## Screening films that contain nitrogen by minimum direct gap

The search is among 15 films that contain nitrogen. The target is a minimum direct gap of 0.685 eV, within 0.050 eV. Calculations are made singly, with PBEsol in the unnamed plane-wave code. Values of mean nearest-neighbour distance from earlier calculations are available for all candidates. They are shown here.

| candidate | crystal structure | film | mean nearest-neighbour distance (Å) |
|---|---|---|---|
| In4As2PN(11-20) | R3m | 6.1 Å | 2.411 |
| TiSiN2O(010) | Cc | 8.7 Å | 1.693 |
| MgGeN2(100) | Pna2_1 | 13.8 Å | 1.877 |
| Ba3ZnN2O(110) | P4/mmm | 8.6 Å | 2.249 |
| Sr2NF(001) | – | 13 Å, F at the surface | 2.535 |
| Sc5Al5In10Sb4N16(010) | – | 8 Å, Sb at the surface | 2.058 |
| Sc3GaIn2N6(010) | C2/m | 9.6 Å | 2.113 |
| Al3InN4(11-20) | P3m1 | 8.0 Å | 1.879 |
| YAlInN3(11-20) | P3m1 | 9.7 Å | 2.054 |
| Hf2CN4(11-20) | P-3m1 | 8.8 Å | 1.698 |
| Al2In2PN3(010) | Cm | 5.3 Å | 1.967 |
| In3P2N(11-20) | P3m1 | 5.9 Å | 2.319 |
| Y2GaInN4(11-20) | R-3m | 6.7 Å | 2.104 |
| Li5NCl2(11-20) | R-3m | 9.0 Å | 2.111 |
| In2AsN(110) | – | 9 Å, N at the surface | 2.290 |

The choice is guided by earlier results for films that contain nitrogen. In these, a larger mean nearest-neighbour distance mostly went with a smaller minimum direct gap.

First, Al3InN4(11-20) is calculated. The result is 1.421 eV.

The result is too high. A larger mean nearest-neighbour distance is therefore sought. Ba3ZnN2O(110) is chosen (2.249 Å), and it gives 0.439 eV.

By a linear estimate, a mean nearest-neighbour distance of about 2.156 Å is needed. The closest remaining candidate is Sc3GaIn2N6(010) (2.113 Å). The result is 0.689 eV.

This is the crystal that was looked for, and the search ends.